We looked for the biaxial strain in the (001) plane at which the strain normal to the plane of TeO2 (P2_12_12_1) comes to 0.46 %, allowing a tolerance of 0.10 %. Each run used MACE-MPA-0 in MACE 0.3.16. Bear in mind that we can only look at -1.5, -0.75, +0.75 and +1.5 %, since those are the settings for which runs can be done here.

At +0.75 %, the starting point, the result is -0.50 %. The value so far is too low. Since a crystal that is stretched in a plane usually gets thinner across it, the next setting to try is -1.5 %, which gives 1.07 %. A straight-line estimate through the last two runs lands at about -0.63 %. Since -0.75 % is the nearest available setting, that was run next, giving 0.52 %. That meets the target within the tolerance, which ends the search after three runs.